## Biaxial strain in the (001) plane needed for a target mean nearest-neighbour distance of ZnCu2GeSe4 (I-42m)

Task: set the biaxial strain in the (001) plane so that the mean nearest-neighbour distance of ZnCu2GeSe4 (I-42m) is 2.420 Å, within 0.001 Å. Method: PBEsol. Program: CP2K 2026.2. Runs are possible only at -2, -1, 0, +1 and +2 %.

Start at -2 %. The run gives 2.399 Å. The value so far is too low. Since stretching a crystal usually moves its atoms apart, the next setting is 0 %. It gives 2.409 Å. The last two runs define a straight line. It meets the target near +2.2 %. The closest setting is +2 %, which gives 2.420 Å. The target 2.420 Å is met within the tolerance. The search ends here.